Which of the iron-doped crystals that contain silicon has the required change in volume per atom

This search covers 12 iron-doped crystals that contain silicon. The goal is a change in volume per atom of −0.90 % within 0.08 %, and candidates are calculated one after another using r2SCAN in VASP 6.6.1.

For each candidate we already have the distance to the site's neighbours from previous calculations, as listed here:

```
candidate,crystal structure,defect,mean distance to neighbours (Å)
Ta2Si,I4/mcm,"Fe-doped, cell of 24 atoms",2.5640
CoNiSi4,Pmmn,"Fe-doped, cell of 24 atoms",2.2906
Si3GeO8,Immm,"Fe-doped, cell of 36 atoms",1.8570
Si5SnC6,P31m,"Fe-doped, cell of 36 atoms",2.0104
TiSiC2,P3m1,"Fe-doped, cell of 48 atoms",1.9847
CoNi2Si6,Immm,"Fe-doped, cell of 36 atoms",2.2909
KAlSiO4,P6_3,"Fe-doped, cell of 42 atoms",1.7830
WSi2,I4/mmm,"Fe-doped, cell of 27 atoms",2.5798
ZrCuSiP,P4/nmm,"Fe-doped, cell of 32 atoms",2.4672
IrSi,P2_13,"Fe-doped, cell of 32 atoms",2.6660
W3MoSi8,Cmmm,"Fe-doped, cell of 36 atoms",2.5777
Si,diamond,"Fe-doped, cell of 32 atoms",2.2561
```

In earlier results for iron-doped crystals that contain silicon, candidates with a larger distance to the site's neighbours mostly showed a smaller change in volume per atom. That trend guides the selection here.

1. The calculation for Fe-doped KAlSiO4, our first candidate, returns 1.46 %.
2. To bring the value down toward the target, we try a larger distance to the site's neighbours. Fe-doped IrSi, at 2.6660 Å, gives −1.22 %.
3. A straight line through the last two results suggests a distance to the site's neighbours near 2.5606 Å. Fe-doped Ta2Si, at 2.5640 Å, is the nearest remaining candidate and yields −0.30 %.
4. The last two results, joined by a straight line, indicate a distance to the site's neighbours of about 2.6305 Å. The next candidate is therefore Fe-doped WSi2, whose distance to the site's neighbours of 2.5798 Å is closest, and the calculation gives −0.89 %.

This crystal falls within the tolerance of the target, so the search ends with it.